Calculations with PBE in VASP 6.6.1 were run on one candidate at a time to find which of 13 crystals of three elements had a volume per atom of 22.8 Å³, within 1.0 Å³.

The candidates and their known mean atomic mass were as follows.

```json
[
  {"candidate": "HoAuF4", "structure": "I4/mmm", "mean atomic mass (u)": 72.98},
  {"candidate": "KRuP4", "structure": "P4/mmm", "mean atomic mass (u)": 44.01},
  {"candidate": "RuH4Cl", "structure": "F-43m", "mean atomic mass (u)": 23.43},
  {"candidate": "Zn3CdPt", "structure": "Pm-3m", "mean atomic mass (u)": 100.73},
  {"candidate": "Mg2Cd3Te5", "structure": "R3m", "mean atomic mass (u)": 102.38},
  {"candidate": "Zr3MoC", "structure": "Pm-3m", "mean atomic mass (u)": 76.33},
  {"candidate": "ScIn2Se2", "structure": "P-6m2", "mean atomic mass (u)": 86.51},
  {"candidate": "MgCd2Te3", "structure": "I-4m2", "mean atomic mass (u)": 105.32},
  {"candidate": "Al3InSb4", "structure": "P1", "mean atomic mass (u)": 85.35},
  {"candidate": "CaMgB5", "structure": "P4/mmm", "mean atomic mass (u)": 16.92},
  {"candidate": "NdBi2S3", "structure": "P6mm", "mean atomic mass (u)": 109.73},
  {"candidate": "BaZr2O5", "structure": "P4/mmm", "mean atomic mass (u)": 49.97},
  {"candidate": "NaInTe", "structure": "P-6m2", "mean atomic mass (u)": 88.47}
]
```

Candidates were picked using a trend seen in earlier results for crystals of three elements, where those with a higher mean atomic mass mostly showed a larger volume per atom. For the first candidate, HoAuF4, the calculated volume per atom was 16.3 Å³. The result was below the target, so the next candidate had a higher mean atomic mass. This was Zn3CdPt (100.73 u), which gave 23.0 Å³. This crystal was accepted as the one sought, which ended the search.